# Matching an elastic constant C13 specification within crystals of space group I4/mmm

Question: which of 11 crystals of space group I4/mmm has an elastic constant C13 of 49 GPa, within 6 GPa? The elastic constant C13 is calculated for one candidate at a time with PBEsol in the unnamed plane-wave code.

Known values of the formation energy, from earlier calculations, are as follows.

```
candidate  formation energy (eV/atom)
Fe2PdPt5                        -0.17
ZrPt8                           -0.51
TiH2                            -0.60
AgPdSn                          -0.29
Nb2W2C3                         -0.25
Ba3Lu2O6                        -3.07
Ba8As4H2O                       -1.20
GaCu2                           -0.09
Al2Co                           -0.43
YSc2InP4                        -1.08
TaNb2W5                         -0.08
```

Earlier results for crystals of space group I4/mmm show that those with a higher formation energy mostly have a higher elastic constant C13. This guides the choice of candidates.

A first calculation for TaNb2W5 returns 183 GPa.

Too high. Moving to a lower formation energy, the next candidate is Ba8As4H2O (-1.20 eV/atom), which gives 19 GPa.

Linear estimate from the last two results: a formation energy of about -1.00 eV/atom. The closest candidate left is YSc2InP4, at -1.08 eV/atom, which yields 47 GPa.

The crystal meets the requirement, so no further candidates are checked. Total: three runs.